Problem: which of 11 crystals that contain aluminium has an effective electron mass of 0.07 mₑ, within 0.01 mₑ? We calculate the effective electron mass one candidate at a time, with r2SCAN in VASP.

Earlier calculations provide one number per candidate, the band gap. The table shows them.

| candidate | band gap (eV) |
|---|---|
| Lu2AlGaO6 (Cm) | 3.841 |
| Al5GaAs6 (P3m1) | 1.721 |
| Al2GaB3As6 (P3m1) | 0.408 |
| YAlIn2N4 (Cmmm) | 0.898 |
| AlGaIn4N6 (P3) | 0.799 |
| BaZrAl2O6 (R32) | 3.528 |
| AlGaIn4As3P3 (Cm) | 0.767 |
| LaAlAu2O4 (C2/m) | 1.591 |
| AlCuSe2 (I-42d) | 1.519 |
| ScZn4AlO7 (P6_3/mmc) | 2.396 |
| Al2GaSbAs2 (I-4m2) | 1.332 |

Earlier results give us a guide for crystals that contain aluminium. The band gap and the effective electron mass mostly rise together in them. So a larger band gap points to a larger effective electron mass.

First we take AlGaIn4N6. Its effective electron mass is 0.10 mₑ.

Too high. Next comes AlGaIn4As3P3, with a smaller band gap of 0.767 eV. It yields 0.07 mₑ.

The value matches the target within the tolerance. This crystal is the one sought, found after two runs.